The aim was to find the pressure at which the density of Sb2TeSe2 (R-3m) reached 6.54 g/cm³, within 0.01 g/cm³. This was done with PBEsol+D3(BJ) calculations in SIESTA 5.4.2. Only the settings 0, 0.5, 1 and 2 GPa were available for the runs.

At 0 GPa, the first run gave 6.49 g/cm³.

At this stage the result was too low. It is known that pressure raises the density, so the search moved to 0.5 GPa. There the value was 6.54 g/cm³. The result lay within the tolerance of the target, so the search for 6.54 g/cm³ was complete after two runs.